## Finding a crystal with a target minimum direct gap among crystals of three elements

We search 11 crystals of three elements for a minimum direct gap of 3.4 eV, within 0.2 eV, and calculate the minimum direct gap for one candidate at a time with PW91 in FLEUR. We first relax all structures with LDA and then carry out the calculations on them. The table below lists the known mean atomic mass of each candidate.

```
candidate         structure  mean atomic mass (u)
KScO2                  R-3m                  29.0
HgPbS2                  R3m                 118.0
CdPbS2                  R3m                  95.9
La2I3Cl3               Amm2                  95.6
Cd3SeS2                P3m1                  80.1
Ba2Cl2O                Ibam                  72.3
Sc3AlN4                Cmmm                  27.2
Al3InN4                Cmmm                  31.5
NaTaO3     cubic perovskite                  50.4
NaAlO2                 R-3m                  20.5
Pb5SeS4              I4/mmm                 124.3
```

To choose the next candidate, I rely on earlier results for crystals of three elements: those with a higher mean atomic mass mostly have a smaller minimum direct gap.

Our first calculation treats NaAlO2 and gives a minimum direct gap of 5.4 eV.

Because the result is too high, we move to a higher mean atomic mass and choose Ba2Cl2O (72.3 u). Its result is 3.3 eV.

That is close enough to 3.4 eV, and the search ends with this crystal.